Task: find the biaxial strain in the (001) plane at which the effective hole mass of KTiCuN2 (P-4m2) reaches 1.572 mₑ, within 0.009 mₑ. Calculations with PBEsol in GPAW 26.7.0 answer this. At -0.5, 0, +0.5 and +1 % a run is possible, and at no other setting.

A first calculation at 0 % returns 1.512 mₑ. That is too low. One run cannot show which way to go, so a second one follows at +1 %. It gives 1.404 mₑ.

Drawing a straight line through the last two results puts the target at about -0.56 %. The run at -0.5 %, the nearest setting, gives 1.575 mₑ. That is within the tolerance of the target, so the search ends.